**Finding the biaxial strain in the (11-20) plane that gives Zn5CdSeS5 (P3m1) a desired in-plane stress**

For Zn5CdSeS5 (P3m1), the biaxial strain in the (11-20) plane is sought at which its in-plane stress comes to -2.9 GPa, within 0.3 GPa, by means of Stillinger-Weber calculations performed with LAMMPS. Calculations are available only at -2, -1, +1 and +2 %, so the answer can be given only in terms of these settings.

A first calculation at +1 % gives a value of 1.2 GPa. The present value is too high. Given that more stretching needs more tensile stress, the appropriate step is towards -2 %, and the run at that setting returned -3.0 GPa. With this value inside the tolerance, the search is complete, having taken two runs in total.